This search sought the biaxial strain in the (001) plane giving NbVP2 (Imm2) a volume per atom of 14.1 Å³, within 0.1 Å³. All runs used PBE with ABINIT. Runs were possible only at -4.5, -3, -1.5 and 0 %.

Run 1 was made at 0 % and gave 14.7 Å³. The last value came out too high. As stretching a crystal usually gives it more volume, the appropriate side was clear, and -3 % produced 14.3 Å³. A straight line through the last two runs reached the target at about -4.5 %. The nearest available setting, -4.5 %, gave 14.1 Å³. As this lay within the tolerance, the search stopped here, having used three runs.